Which of 16 crystals that contain sodium reaches a formation energy of -1.06 eV/atom, within 0.08 eV/atom? Candidates are calculated one after another with MACE-MPA-0 in MACE. Earlier calculations give the volume per atom for each candidate:

| candidate | structure | volume per atom (Å³) |
|---|---|---|
| NaAg4Br5 | C2/m | 25.57 |
| K4Na4I3ClO2 | Amm2 | 30.76 |
| NaTaO3 | R-3 | 13.41 |
| NaAu3O2 | P-3m1 | 22.52 |
| Na3LiO2 | Ibam | 15.47 |
| NaSrTa2O6 | Cmmm | 13.00 |
| BaNaNbSnO6 | F-43m | 13.74 |
| Na2Ga2Si3GeO12 | P1 | 11.18 |
| Na2MgGeO4 | Pmm2 | 10.87 |
| KBa2Na3Sn2O8 | P1 | 16.77 |
| NaMgHBr2 | Pmmm | 21.50 |
| Na10In2Se7S | Pm | 26.79 |
| Rb2NaTi2AgO6 | C2 | 15.90 |
| NaSbO2 | C2/c | 16.08 |
| Na2ZnS2 | Ibam | 21.61 |
| NaHfCu3Se4 | P-43m | 24.23 |

The choice is guided by earlier results for crystals that contain sodium: where the volume per atom is larger, the formation energy is mostly higher as well.

The search starts with Na3LiO2: formation energy is -1.22 eV/atom. The value is too low. KBa2Na3Sn2O8, whose volume per atom is larger at 16.77 Å³, gives -1.90 eV/atom. The result for KBa2Na3Sn2O8 moved away from the target, against the rule of thumb. Volume per atom is not the only factor. NaAu3O2 follows, chosen for its larger volume per atom of 22.52 Å³. Result: -0.31 eV/atom. From a straight line through the last two points, the target lies at a volume per atom of roughly 19.81 Å³. NaMgHBr2, with 21.50 Å³, comes closest and gives -1.16 eV/atom. Na2ZnS2 follows, chosen for its larger volume per atom of 21.61 Å³. Result: -0.99 eV/atom. This is close enough to -1.06 eV/atom. The crystal sought has been found after five runs.